Question: at which pressure does the volume per atom of Sr2CrFeSe6 (Fm-3m) reach 20.60 Å³, within 0.10 Å³? Calculations with PBEsol in VASP 6.6.1 answer it. Calculations can be done at 0, 2, 4 and 8 GPa and at no other settings.

A first run at 0 GPa yields 22.88 Å³. Because pressure lowers the volume per atom, a value that is too high points to 4 GPa as the next setting. It gives 21.60 Å³. From the last two runs, a straight line points to about 7.1 GPa. Running at the nearest setting, 8 GPa, gives 20.61 Å³. This is within tolerance of the target, so the search ends.